Using rev-vdW-DF2 in Quantum ESPRESSO 7.5, we search for the strain along [11-20] under uniaxial stress that brings the minimum direct gap of BN (P6_3/mmc) to 3.560 eV, accepting any result within 0.004 eV. The calculations can be done at -1.6, -0.8, 0, +0.8 and +1.6 % and at no other settings.

Our first calculation was done at -0.8 %. It gives 3.580 eV.

That is too high, and one run does not tell us which way to go, so we made a second run at +0.8 %. It gives 3.536 eV.

A linear estimate from the two most recent runs gives about -0.07 %. The nearest available setting is 0 %, which yields 3.561 eV.

That meets the target of 3.560 eV within the tolerance, which ends the search after three runs.